The question is at which pressure the density of Ba2CuTe3 (P-6) comes to 4.600 g/cm³ to within 0.080 g/cm³. It is answered by calculations with PBEsol in VASP. The protocol allows calculations at 0, 2, 4, 6 and 8 GPa and at no intermediate or further settings.

Starting at 0 GPa, the calculation yields 4.238 g/cm³. At this stage the result is too low, and pressure raises the density. Setting 4 GPa is therefore run next. It gives 4.905 g/cm³. A straight line through the last two runs reaches the target at about 2.2 GPa. The nearest available setting is 2 GPa, which gives 4.594 g/cm³. With this result inside the tolerance, the search is concluded.

Each of the runs described is set out in the table that follows, in the order performed.

```
pressure (GPa)	density (g/cm³)
0	4.238
4	4.905
2	4.594
```